Using PBEsol in the unnamed code, we look for the pressure at which V3Ga (Pm-3n) reaches a mean nearest-neighbour distance of 2.37 Å, allowing 0.01 Å either way. The available settings are 0, 4, 8 and 16 GPa, and no others can be run.

Our first run is at 0 GPa, with a result of 2.43 Å. Given that pressure usually brings the atoms closer together, and with the last value too high, the search moves on to 4 GPa. That run gives 2.41 Å.

The step helped but did not get us there, so we push on to 8 GPa, which gives 2.40 Å. A linear estimate from the last two runs gives about 20.0 GPa. The nearest setting we can use is 16 GPa, and it gives 2.37 Å. That lands within the tolerance, so we are done after four runs.